Search over share of Ga replaced by In for a set density in GaP (zinc blende)

Target: a density of 4.69 g/cm³ for GaP (zinc blende), within 0.03 g/cm³. The setting varied is share of Ga replaced by In, and each run uses PBEsol in Quantum ESPRESSO. No settings other than 0, 25, 50, 75 and 100 % are available for calculation.

The search starts at 0 %, which gives 4.16 g/cm³. An extreme setting was tried first and gave too low a value. The remaining options all lie on one side, so 25 % comes next: 4.36 g/cm³. A linear estimate from the last two runs puts the target near 66 %. The closest setting available, 75 %, gives 4.67 g/cm³. This is within the tolerance, so the search ends.